Screening of crystals of two elements for a chosen volume per atom

One at a time, 13 crystals of two elements are calculated with WC in ABINIT 10.8.3 until one gives a volume per atom of 14.466 Å³ within 0.900 Å³.

The table below lists the known mean atomic mass of every candidate.

| candidate | mean atomic mass (u) |
|---|---|
| NbC (rock salt) | 52 |
| TiMo (R-3m) | 72 |
| YGa2 (P6/mmm) | 76 |
| BeSe (NiAs type) | 44 |
| TiC (rock salt) | 30 |
| B6P (R-3m) | 14 |
| SnTe (R3m) | 123 |
| ZnTe (zinc blende) | 96 |
| Si5Ge (I-4m2) | 36 |
| Ag2S (Pn-3m) | 83 |
| SiO2 (P6_222) | 20 |
| YSe (rock salt) | 84 |
| CsAu (CsCl type) | 165 |

The choice of candidates relies on a trend from earlier results for crystals of two elements: a higher mean atomic mass mostly goes with a larger volume per atom. The calculation for YSe comes first and returns 23.088 Å³. Since the value is too high, BeSe is tried next, having a lower mean atomic mass of 44 u. It yields 14.525 Å³. This crystal is the one sought, and the search ends after two runs.